At what strain along [001] under uniaxial stress does SrTiO3 (cubic perovskite) reach a band gap of 1.80 eV, within 0.01 eV? To find out, I run calculations with PBE in the unnamed plane-wave code. Runs are possible only at the following settings: 0, +1, +2 and +3 %.

First run: at 0 %, the value is 1.84 eV.

The value from the first run, taken at an end of the range, was too high. The settings left to try all lie on the same side of it. Of these, +2 % is next, with a result of 1.77 eV.

The straight line through the two latest points crosses the target at roughly +1.1 %. At +1 %, the nearest setting, the value is 1.81 eV.

This lies within the tolerance of the target, so the search ends here.